Which of 13 crystals of space group Pm that contain oxygen has a formation energy of −1.43 eV/atom, within 0.06 eV/atom? We answer this by calculating the formation energy with r2SCAN in GPAW 26.7.0, one candidate after the other. Earlier calculations have already provided the volume per atom of these candidates. They are listed here.

| candidate | volume per atom (Å³) |
|---|---|
| Mg2ZnCdTeSO2 | 18.861 |
| Mg2ZnCdTe2O2 | 19.883 |
| Hf2SiSnO8 | 11.236 |
| Mg2ZnCdS2O2 | 17.046 |
| ZrHf2SiO8 | 11.447 |
| MgZnCd2O4 | 13.879 |
| TaNbV2O10 | 15.114 |
| MgZn2CdO4 | 12.821 |
| Zr2TiPb3O9 | 14.046 |
| TaNb3O10 | 17.042 |
| HfWO5 | 12.852 |
| TaNb2VO10 | 13.463 |
| CdCu4HgSi2O8 | 12.007 |

For crystals of space group Pm that contain oxygen, earlier results suggest that the formation energy is mostly higher when the volume per atom is larger. The choice of candidates follows this trend.

The first candidate is Mg2ZnCdS2O2, and its formation energy comes out as −1.64 eV/atom. The result is below the target. We move to a crystal with a larger volume per atom, Mg2ZnCdTeSO2 at 18.861 Å³, and obtain −1.41 eV/atom. This is the crystal the search was looking for.